Calculations with WC in FLEUR are carried out at several values of the biaxial strain in the (001) plane until the minimum direct gap of GeSnO4 (Cmmm) lies within 0.02 eV of 1.13 eV. Structural relaxation had been carried out earlier with PBEsol. Runs can be performed only at -2, -1, 0, +1 and +2 %.

At 0 %, the starting point, the result is 0.92 eV. This is too low, and a single run cannot show which way to move, so a second run is made at -2 %. It gives 1.14 eV.

This falls within the tolerance of the target, so the search ends. Exactly 1.13 eV would correspond, on interpolation between the runs, to about -1.91 %.